**Searching over biaxial strain in the (001) plane for a target volume per atom in Cd4TeSeS2 (Cm)**

For Cd4TeSeS2 (Cm), we look for the biaxial strain in the (001) plane that gives a volume per atom of 27.1 Å³ (within 0.1 Å³). Calculations with PBEsol in GPAW will tell us. We can only run the calculation at a fixed set of settings. These are -3, -2, -1 and 0 %.

First try: −3 %. This gives 26.9 Å³. We are too low at the moment. Recall that stretching a crystal usually gives it more volume. This points us to −1 %, which gives 27.4 Å³. From a straight line through the last two results, we expect the target near −2.2 %. The nearest setting on offer is −2 %. There we get 27.1 Å³. This is close enough to the target of 27.1 Å³. We stop here.